**Which of the crystals of three elements comes closest to a target minimum direct gap**

Which of these 11 crystals of three elements has a minimum direct gap of 1.06 eV, give or take 0.06 eV? One candidate at a time, optB88-vdW calculations in Quantum ESPRESSO 7.5 answer that. All calculations start from structures already relaxed with r2SCAN. For all candidates, the mean atomic mass is known beforehand:

| candidate | structure | mean atomic mass (u) |
|---|---|---|
| CaCu2O2 | I4_1/amd | 39.8 |
| Zn2CdS3 | Cmc2_1 | 56.6 |
| Sc4InN5 | I4/m | 36.5 |
| Ag3SBr | R32 | 87.1 |
| Cs2PdF6 | Fm-3m | 54.0 |
| SrCu2O2 | I4_1/amd | 49.3 |
| Cs2PbCl6 | Fm-3m | 76.2 |
| Cs2PdCl6 | Fm-3m | 65.0 |
| CaCN2 | R-3m | 20.0 |
| Cs2PtCl6 | Fm-3m | 74.8 |
| Zn4BeSe5 | I-4 | 66.5 |

For crystals of three elements, earlier results suggest that a higher mean atomic mass usually comes with a smaller minimum direct gap, so the choice follows that trend.

First up is Cs2PtCl6, which gives 1.92 eV.

That is too high, so a crystal with a higher mean atomic mass comes next: Ag3SBr, whose mean atomic mass is 87.1 u. It gives 0.96 eV.

To bring the value up, Cs2PbCl6 is next, as its mean atomic mass is lower (76.2 u). The result is 1.29 eV.

So the search ends without a match. Going by the results so far and the rule that guided the search, the crystal we want should have a mean atomic mass between 76.2 u and 87.1 u, but none of the untried candidates lies in that window. The closest I got was Ag3SBr, at 0.96 eV.